Target: a gap between filled and empty levels of 0.231 eV for SiSn (P-6m2), with a tolerance of 0.020 eV. We vary the share of Sn replaced by Pb and calculate each case with r2SCAN in GPAW. The settings we can actually compute are 0, 5.56, 12.5 and 25 %, and no others.

Run one, at 0 %: 0.377 eV.

The first run used an end of the available range and gave a value above the target. Only settings on one side remain, so 5.56 % is run next. It gives 0.231 eV. The result matches 0.231 eV within the tolerance, which ends the search after two runs.